## Finding the pressure that gives AgSbPCl (Amm2) a chosen density

We look for the pressure at which AgSbPCl (Amm2) has a density of 6.058 g/cm³, within 0.020 g/cm³, using PBE+D3(BJ) in VASP 6.6.1. The set of possible settings is limited to 0, 1.5, 3 and 4.5 GPa.

At 0 GPa, the first result is 5.773 g/cm³. The current result is too low. We know that pressure raises the density, so we move to 1.5 GPa, and the value there is 5.920 g/cm³. A linear estimate from the last two runs puts the target near 2.9 GPa. We run at 3 GPa, the closest setting available, and get 6.053 g/cm³. That is close enough to the target of 6.058 g/cm³, and the search stops.